Progress on matching a set bulk modulus among crystals of space group R3m that contain silicon

The question for this part of the work was which of 12 crystals of space group R3m that contain silicon reaches a bulk modulus of 153.22 GPa, within 5.00 GPa. We answered it with PET-OMat-S calculations in UPET 0.3.1, one candidate after another.

The mean nearest-neighbour distance of each candidate is known from earlier calculations and is listed in the table below.

```
candidate     mean nearest-neighbour distance (Å)
HfWSiC                                     2.2991
CoPtRu2Si8                                 2.3906
Si2Ge5C3                                   2.0713
TaAlSiC                                    2.2577
CaLi4MgSi2                                 2.6459
Co2Ni2RuSi10                               2.3274
TiCoPd3Si10                                2.4357
CoPt2IrSi8                                 2.4011
Si2Ge3Sn2C                                 2.3914
TiCoPt3Si10                                2.4333
HfAlSiC                                    2.3161
NbSiC2                                     1.9694
```

Within crystals of space group R3m that contain silicon, earlier results show the mean nearest-neighbour distance and the bulk modulus moving in opposite directions for the most part, with a larger mean nearest-neighbour distance mostly meaning a lower bulk modulus, and this informed the order of the search.

The search opened with TiCoPd3Si10, which gave 124.35 GPa. This is too low, so we turned next to a crystal with a smaller mean nearest-neighbour distance, namely Co2Ni2RuSi10, whose mean nearest-neighbour distance is 2.3274 Å. It gave 151.80 GPa. This is the crystal that was sought, so the search ended here after two runs.